Our goal is a density of 7.878 g/cm³ for Pb2SeS (P4/mmm), within 0.020 g/cm³, and the setting we can change is the biaxial strain in the (001) plane. We find it by running PBEsol calculations in VASP. It helps to know from the start that runs are possible only at -1.5, -0.75, 0, +0.75 and +1.5 % and at no setting in between.

The search starts at 0 %, where the result is 8.050 g/cm³. Let us use what we know from physics. The current value is too high, and stretching a crystal usually lowers its density. That points us toward +0.75 %, and the calculation gives 7.943 g/cm³.

If we draw a straight line through the last two results, it meets the target at roughly +1.21 %. We take the closest available setting, +1.5 %, and get 7.838 g/cm³. The search stops here with no match. A straight line between the results for +0.75 % and +1.5 % reaches 7.878 g/cm³ at about +1.21 %, but those two neighbouring settings are the nearest we can use, and neither result is within the tolerance. The closer one is +1.5 %, at 7.838 g/cm³.